This entry searches 15 crystals that contain lead for a volume per atom of 22.21 Å³ within 1.00 Å³. Each candidate is calculated in turn with PET-OMat-S in UPET. The candidates and their mean atomic masses, known in advance:

```
candidate            structure  mean atomic mass (u)
Si5PbC6                   P3m1                 34.97
Sn4PbS5                 I4/mmm                 84.23
Zn2HgPbTe4                  Cm                131.12
MgHgGePbAs4                I-4                100.55
Cs4CdPb3Br12             Im-3m                111.22
SnPbTeSe                   R3m                133.12
ZnHgPbSe3                 P3m1                118.35
SrRu2PbO6                Fm-3m                 59.30
SnPb3TeSe2S               Pmmm                132.24
Zn2CdPb                  F-43m                112.59
CuPbP2                   I-42d                 83.17
Pb5TeS4                   C2/m                129.18
CsPbI3        cubic perovskite                144.16
Si4Ge4SnPbC2                Cm                 62.73
KPbBi                     Imma                151.76
```

Within crystals that contain lead, earlier data link a higher mean atomic mass with a larger volume per atom in most cases. This guides the choice, and the rule is not applied beyond crystals that contain lead.

A first calculation for SnPbTeSe yields 31.59 Å³. The next candidate, MgHgGePbAs4, has a lower mean atomic mass of 100.55 u and gives 28.39 Å³. By linear estimate from the last two results, the target lies near a mean atomic mass of 37.65 u. The closest remaining candidate, Si5PbC6 at 34.97 u, gives 11.68 Å³. A straight line through the last two results puts the target at a mean atomic mass of about 76.30 u. CuPbP2 comes nearest among those left (83.17 u) and gives 22.84 Å³. The value lies within the tolerance, so this crystal is the answer to the search.